The task is to find which of 16 crystals that contain aluminium has a bulk modulus of 65.38 GPa, within 4.00 GPa. For this, the bulk modulus of one candidate after another is calculated with MACE-MPA-0, using MACE.

The table below gives the formation energy for each candidate, as obtained in earlier calculations.

| candidate | structure | formation energy (eV/atom) |
|---|---|---|
| Al8As4P3N | R3m | −0.5356 |
| Li2LaAl3 | P6/mmm | −0.3058 |
| SrAl2SnO6 | R3 | −2.6477 |
| AlIn2AuSb4 | P-4m2 | −0.0653 |
| Al2Ga4As3P3 | P1 | −0.4456 |
| Al2GaInSb4 | Cm | −0.1481 |
| ZrAlCu2 | Heusler | −0.3684 |
| AlPd3 | Cu3Au type | −0.6085 |
| AlGa2SbN2 | Cm | −0.3254 |
| Al2In3As3P2 | R3m | −0.3250 |
| TiCrAlC | P3m1 | −0.4661 |
| Sc2AlGa | Cmmm | −0.5147 |
| AlCuAg | P3m1 | −0.0306 |
| KZr2AlO6 | Fm-3m | −2.3506 |
| Al2CoPd6 | Cm | −0.4645 |
| Al5B2As5P2 | R3m | −0.2074 |

From earlier results it is known that, for crystals that contain aluminium, the bulk modulus is mostly lower when the formation energy is higher. This rule, which is limited to crystals that contain aluminium, is followed here.

The first candidate is Sc2AlGa, for which a bulk modulus of 75.56 GPa is obtained. The result lies above the target. For this reason Al2In3As3P2 is taken next, as its formation energy is higher (−0.3250 eV/atom). A value of 65.95 GPa is obtained. The crystal that was sought has thus been found.